### Searching over the biaxial strain in the (001) plane for a chosen mean nearest-neighbour distance of Cd4Te2SeS (Pm)

Using r2SCAN in VASP, I searched for the biaxial strain in the (001) plane at which Cd4Te2SeS (Pm) has a mean nearest-neighbour distance of 2.6425 Å, within 0.0020 Å. The available runs are at -2.4, -1.2, 0, +1.2 and +2.4 %, and computing at any other setting was not possible.

Starting at 0 %, the result is 2.6517 Å.

The value so far is too high. Since stretching a crystal usually moves its atoms apart, the next setting to try is -1.2 %, which gave 2.6425 Å. Close enough: the result is within tolerance, and two runs were needed in total.